The goal is a band gap of 3.4 eV, within 0.2 eV. The candidates are 9 crystals that contain oxygen. We calculate them one after the other with r2SCAN, using VASP 6.6.1. Before these calculations, the structures were relaxed with a different method, PBE.

We already know the mean atomic mass of all candidates. The table gives it.

```
candidate   structure  mean atomic mass (u)
Li2TaSbO6         R-3                  41.3
NbRuPb2O6      P4/mcc                  70.4
Ba3HfSn2O9       Cmmm                  64.8
ZrGeO4         P2_1/m                  38.0
BaSrRu2O6       Fm-3m                  52.3
Sr2ZrSnO6      P4/mmm                  48.1
Mg2Te3C2O3         C2                  50.3
HfAl2PbO6        Imm2                  53.6
Ba2HgB2O6        R-3m                  53.9
```

This rule holds for crystals that contain oxygen in earlier results: if the mean atomic mass is higher, the band gap is mostly smaller. It guides the search. For BaSrRu2O6, the first candidate, the band gap is 0.0 eV. The result is too low. Next comes a crystal with a lower mean atomic mass. We take ZrGeO4 (38.0 u) and get 4.2 eV. From the last two points, a straight line suggests a mean atomic mass near 40.7 u. We take Li2TaSbO6, which has 41.3 u. The result is 3.4 eV. So this crystal is the one we wanted. We stop.